**Search over strain along [001] under uniaxial stress for a target uniaxial stress of BaSrZrTiO6 (Pmm2)**

The aim was to find the strain along [001] under uniaxial stress at which the uniaxial stress of BaSrZrTiO6 (Pmm2) reached −1.029 GPa, within 0.200 GPa. This was determined by calculations with PBE in VASP 6.6.1. Runs were possible only at the following settings: -1.5, -0.75, +0.75 and +1.5 %.

The initial setting was +0.75 %, for which 0.939 GPa was obtained. The current value was too high, and because more stretching needs more tensile stress, the search turned to the side this implied. At −1.5 % the result was −2.362 GPa. A linear estimate from the last two runs placed the target near −0.59 %. The run was made at the closest available setting, −0.75 %, and gave −1.099 GPa. This value satisfied the tolerance set for the target, and the search finished after three runs in total.